**A search of crystals that contain sulfur for a target minimum direct gap**

The task is to find, among 12 crystals that contain sulfur, a crystal whose minimum direct gap is 2.90 eV, allowing a deviation of 0.10 eV. We calculate the candidates one after another with rSCAN in GPAW.

We start from earlier calculations, which provide the formation energy of each candidate. The following table summarizes them.

```
candidate	formation energy (eV/atom)
Al2CS (P3m1)	-0.63
Be2SeS (P-4m2)	-1.09
GaCuS2 (I-42d)	-0.73
Na3SbS4 (I-43m)	-0.95
HgPbS2 (P3m1)	-0.34
CdHgS2 (P3m1)	-0.54
Na2GeS3 (Cmc2_1)	-0.99
LiGaS2 (I-42d)	-1.21
Cu3SbS4 (I-43m)	0.23
Li2GeS3 (Cmc2_1)	-1.05
NaLiS (half-Heusler)	-1.32
CdPbS2 (P3m1)	-0.61
```

Earlier results for crystals that contain sulfur show that those with a higher formation energy mostly have a smaller minimum direct gap. We use this trend to guide our choice. We begin with CdHgS2. Its minimum direct gap comes out as 0.64 eV. The result falls short of the target. Following the rule of thumb, we move to a lower formation energy and calculate NaLiS, whose formation energy is -1.32 eV/atom. The result is 3.67 eV. The last two results define a straight line, which reaches the target at a formation energy of approximately -1.12 eV/atom. The remaining candidate nearest to this is Be2SeS, with -1.09 eV/atom, and it gives 3.19 eV. Assuming a straight line through the two most recent points, the target should correspond to a formation energy of about -0.95 eV/atom. We therefore calculate Na3SbS4, whose formation energy of -0.95 eV/atom is closest, and obtain 2.44 eV. A linear estimate from the last two results suggests a formation energy of roughly -1.04 eV/atom. Among those left, Li2GeS3 is the nearest, at -1.05 eV/atom. Its result is 2.97 eV. With this result we have found the crystal we were looking for, and no further candidates need to be examined.